The mean nearest-neighbour distance of SiGe (Pm) was to be brought to 2.4025 Å, within 0.0010 Å, by choice of the strain along [010] under uniaxial stress. The runs used PBE in GPAW 26.7.0. The set of settings was fixed in advance at -1.6, -0.8, 0, +0.8 and +1.6 %, so runs could be made at these values only.

The search began at 0 %, which gave 2.4102 Å.

The next setting, −0.8 %, was chosen on the side indicated by the fact that stretching a crystal usually moves its atoms apart, as the value so far was too high. It gave 2.4057 Å.

A linear estimate from the last two runs put the target at about −1.37 %. The run was made at −1.6 %, the nearest available, and gave 2.4007 Å.

Between the neighbouring settings −1.6 % and −0.8 % the result passed through 2.4025 Å, but no available setting came within the tolerance. The closest result, 2.4007 Å, came from −1.6 %. A linear estimate put the crossing at about −1.31 %.